Search among 14 crystals of space group Pmm2 that contain sulfur for a lattice parameter a of 4.204 Å (tolerance 0.050 Å). Each candidate run separately, LDA in SIESTA 5.4.2.

Known mean atomic mass for all candidates:

| candidate | mean atomic mass (u) |
|---|---|
| Mg3CdTe2SeS | 68.94 |
| LiZr2BiS6 | 59.07 |
| Mg2Hg2Te3S | 108.08 |
| TaNbW2S8 | 74.83 |
| KGaSO | 39.22 |
| W3MoS8 | 75.33 |
| V2WMoS8 | 53.18 |
| Sn4TeSe2S | 99.06 |
| NbMo3S8 | 53.10 |
| PdPtTeS | 115.29 |
| VReMo2S8 | 57.13 |
| Mg2Zn2Te3S | 74.28 |
| VW2MoS8 | 64.25 |
| TaW2SnS8 | 76.98 |

The choice of candidates relies on earlier results for crystals of space group Pmm2 that contain sulfur, in which a higher mean atomic mass has mostly come with a larger lattice parameter a.

The first candidate, LiZr2BiS6, gives 4.112 Å. This is too low, so the next candidate has a higher mean atomic mass: VW2MoS8, with 64.25 u. It gives 3.129 Å. Away from the target with VW2MoS8, contrary to what mean atomic mass suggested. Continuing the search. To bring the result up, Mg2Hg2Te3S is calculated next, with a higher mean atomic mass of 108.08 u. It gives 4.467 Å. Linear estimate: mean atomic mass about 99.46 u. Closest remaining candidate Sn4TeSe2S (99.06 u): 4.218 Å. This is the crystal sought. Search closed.